## Screening crystals that contain phosphorus for a target value of the effective electron mass

From 11 crystals that contain phosphorus, a crystal is to be identified whose effective electron mass is 0.279 mₑ, within 0.010 mₑ. The effective electron mass is obtained one candidate at a time from WC calculations in GPAW. For each candidate, the minimum direct gap has already been calculated. The values are as follows.

```
candidate    structure  minimum direct gap (eV)
GaP           wurtzite                    1.255
Al3P2N           I-4m2                    0.819
Cu3P         ReO3 type                    0.452
ZnSnP2           I-42d                    0.778
AlIn3P4          P-43m                    1.180
SrPH               R3m                    1.570
GaPO4              I-4                    4.789
Ga3As2P           P3m1                    0.661
Al4AsP3           Amm2                    1.311
GaP        zinc blende                    1.633
Ag3P         ReO3 type                    1.134
```

The choice is guided by earlier results for crystals that contain phosphorus: where the minimum direct gap is larger, the effective electron mass is mostly larger as well.

The search begins with Ga3As2P. Its effective electron mass is calculated to be 0.046 mₑ.

The result lies below the target. The next choice is therefore GaP (zinc blende), whose minimum direct gap of 1.633 eV is larger. Its result is 0.311 mₑ.

The last two results, joined by a straight line, point to a minimum direct gap of about 1.516 eV. The nearest candidate left is SrPH (1.570 eV), which gives 0.376 mₑ.

The result for SrPH moved away from the target, contrary to the rule of thumb. The minimum direct gap is therefore not all that determines the result. The search continues. To lower the result, the search moves to a smaller minimum direct gap: Al3P2N, with 0.819 eV, gives 0.232 mₑ.

A straight line through the last two results puts the target at a minimum direct gap of about 1.064 eV. Of the crystals left, Ag3P comes nearest, with 1.134 eV. It gives 0.279 mₑ.

This lies within the tolerance, and the crystal is accordingly the one sought.